The task is to find the biaxial strain in the (001) plane at which the minimum direct gap of SnSiO4 (Cmmm) reaches 4.67 eV, to within 0.01 eV. Calculations with PBE0@PBE in GPAW are used to answer it. All structures were first relaxed at the PBEsol level. Calculations can only be run at the following settings: -0.5, 0, +0.5 and +1 %.

The first run, at 0 %, gives 4.76 eV. Too high, and the direction is not yet known, so a second point was taken at +0.5 %, giving 4.67 eV. That lies within tolerance, and no further runs are needed.